Goal: find among 16 crystals of space group Pmmm that contain gold a crystal whose formation energy is -0.212 eV/atom, within 0.020 eV/atom. Each candidate was calculated separately with PET-OMat-S in UPET.

Values of mean nearest-neighbour distance for all candidates were available from earlier calculations:

```json
[
  {"candidate": "Ce4Cu2AgAu", "mean nearest-neighbour distance (Å)": 2.9454},
  {"candidate": "Fe2Ni3Au3", "mean nearest-neighbour distance (Å)": 2.6260},
  {"candidate": "Ce4CdCu2Au", "mean nearest-neighbour distance (Å)": 2.9470},
  {"candidate": "Ce4Cu2AuPd", "mean nearest-neighbour distance (Å)": 2.9553},
  {"candidate": "Al3GaAu2", "mean nearest-neighbour distance (Å)": 2.6842},
  {"candidate": "Fe2Co3Au3", "mean nearest-neighbour distance (Å)": 2.6237},
  {"candidate": "CuAgAuSn", "mean nearest-neighbour distance (Å)": 2.9108},
  {"candidate": "Ni3Au", "mean nearest-neighbour distance (Å)": 2.4884},
  {"candidate": "CuAuPd4Sn2", "mean nearest-neighbour distance (Å)": 2.8058},
  {"candidate": "Zn4AuPd2Pt", "mean nearest-neighbour distance (Å)": 2.6941},
  {"candidate": "Ni2AuIr", "mean nearest-neighbour distance (Å)": 2.5757},
  {"candidate": "MnAlNiAu", "mean nearest-neighbour distance (Å)": 2.6838},
  {"candidate": "Zn4Cu2AuPt", "mean nearest-neighbour distance (Å)": 2.6612},
  {"candidate": "LiCdAu2Pt4", "mean nearest-neighbour distance (Å)": 2.7772},
  {"candidate": "Mn2AlAu", "mean nearest-neighbour distance (Å)": 2.6722},
  {"candidate": "AlAuPbAs2", "mean nearest-neighbour distance (Å)": 2.7160}
]
```

Among crystals of space group Pmmm that contain gold, a larger mean nearest-neighbour distance had mostly gone with a lower formation energy in earlier results, and we chose candidates accordingly.

1. The search began with Fe2Co3Au3. Its formation energy was 0.130 eV/atom.
2. Too high. The next candidate, CuAgAuSn, had a larger mean nearest-neighbour distance of 2.9108 Å and came out at 0.006 eV/atom.
3. Since the result was too high, we chose Ce4Cu2AuPd, with a larger mean nearest-neighbour distance (2.9553 Å). Its result was -0.303 eV/atom.
4. Following a straight line through the last two points, we aimed for a mean nearest-neighbour distance of about 2.9422 Å. The nearest remaining crystal, Ce4Cu2AgAu at 2.9454 Å, gave -0.198 eV/atom.

This crystal met -0.212 eV/atom, which ended the search after four runs.